We look among 13 crystals of space group Pm-3m for one with a transverse speed of sound of 3.359 km/s, within 0.070 km/s. The candidates are calculated one after the other with PBE, using CP2K. The table below lists the volume per atom of each candidate, taken from earlier calculations.

```
candidate,volume per atom (Å³)
Li3AuO,12.477
Sc3PbB,20.540
Sc3AlC,18.314
Ca3GeAs,33.789
Al3RhN,12.350
Ge4Te3S,25.856
Na4Br3Cl,26.502
Pb4Se3S,29.765
Hf4C3N,12.252
Hf3InN4,12.112
ZrHf3N4,11.663
RhRu3N,12.807
Ta3WC4,10.903
```

Earlier results for crystals of space group Pm-3m show that those with a larger volume per atom mostly have a lower transverse speed of sound. This guides the choice of the next candidate.

Starting with Pb4Se3S, we obtain a transverse speed of sound of 1.919 km/s.

Since the value falls short of the target, the next candidate should have a smaller volume per atom. This is Sc3AlC, at 18.314 Å³, which yields 5.159 km/s.

Assuming a straight line through the last two results gives an estimated volume per atom of 24.676 Å³. Of the candidates still open, Ge4Te3S, with 25.856 Å³, is closest. It gives 2.724 km/s.

The result is below the target. We therefore move to a smaller volume per atom and take Sc3PbB (20.540 Å³), which gives 3.391 km/s.

This crystal is therefore the one we were looking for, and no further candidates need checking.